Calculations with PBE in GPAW 26.7.0 locate the biaxial strain in the (001) plane at which the minimum optical phonon frequency of Y2ZnRh (P4/mmm) comes to 97.8 cm⁻¹, accepting a deviation of 0.9 cm⁻¹. We compute this quantity only at -3, -1.5, 0, +1.5 and +3 %.

At 0 %, the calculation yields 91.0 cm⁻¹. The value falls short of the target. Since one run does not reveal the direction, we calculate a second point at +1.5 % and obtain 85.5 cm⁻¹. A straight line through the last two runs reaches the target at about -1.9 %. The nearest available setting, -1.5 %, gives 94.9 cm⁻¹. The straight line through the two most recent points crosses the target at roughly -2.4 %. Running at -3 %, as close as the settings allow, gives 97.4 cm⁻¹. With this value inside the tolerance around the target of 97.8 cm⁻¹, the search concludes.